Target: a volume per atom of 14.07 Å³ for Na4WMoO8 (F-43m), to within 0.01 Å³, by varying the strain along [110] under uniaxial stress. Calculations were done with MACE-MPA-0 in MACE. Only -1.2, 0, +1.2 and +2.4 % can be used as settings for the runs.

At +1.2 % the result is 14.23 Å³. The value so far is too high. Since stretching a crystal usually gives it more volume, the next run uses 0 %, which gives 14.15 Å³.

Drawing a straight line through the last two results suggests about -1.2 %. The nearest setting we can use is -1.2 %, giving 14.07 Å³. That falls within the tolerance, which ends the search after three runs.